## Picking out one of the films that contain silicon by its electron affinity

Among 11 films that contain silicon, we look for one with an electron affinity of 1.97 eV, within 0.10 eV. We calculate candidates one by one with HSE06@PBE in GPAW. r2SCAN supplies the relaxed structures on which these calculations rest. From earlier calculations, each candidate has the following band gap:

```
candidate        crystal structure              film  band gap (eV)
LaTaSiGeO8(100)              I-4m2             3.5 Å            3.9
ZnSiN2(100)                 Pna2_1             7.9 Å            3.4
ZnSiAsP(010)                    Cc             3.9 Å            2.0
Li2SiO3(110)                Cmc2_1            14.0 Å            5.8
Y2Si2O7(010)                P2_1/c             5.4 Å            5.4
Si3Ge2Sn(11-20)               P3m1   8.1 Å, H-capped            1.8
SiGe3(010)                    Imm2  13.1 Å, H-capped            1.0
Si2N2O(110)                 Cmc2_1             4.7 Å            4.9
K2SiF6(110)                  Fm-3m             8.6 Å            8.9
SiC(11-20)                wurtzite   4.6 Å, H-capped            4.7
Si3Sn(100)                  Pmn2_1   8.1 Å, H-capped            1.7
```

Earlier results on films that contain silicon point to a trend: where the band gap is larger, the electron affinity is mostly smaller. This trend guides the choice.

First we calculate LaTaSiGeO8(100), which gives an electron affinity of 3.95 eV.

Too high. A larger band gap should help, so we try Li2SiO3(110) (5.8 eV) and get 1.19 eV.

A straight line through the last two results puts the target at a band gap of about 5.3 eV. Of the candidates left, Y2Si2O7(010) comes nearest (5.4 eV), and it gives 2.02 eV.

With this crystal the search is complete after three runs, since it is the one we are looking for.